Calculations with PBE+D3(BJ) in the unnamed plane-wave code are used to find the number of layers at which the electron affinity of CuCl2 (C2/m) comes to 6.469 eV, within 0.007 eV. The available runs cover 1, 2, 3 and 4 layers and nothing in between.

We start at 1 layer and obtain 6.349 eV. With the first run at an extreme setting already falling short, the search can move in one direction only. It continues with 3 layers and obtains 6.467 eV. This result falls inside the tolerance, and the search stops here.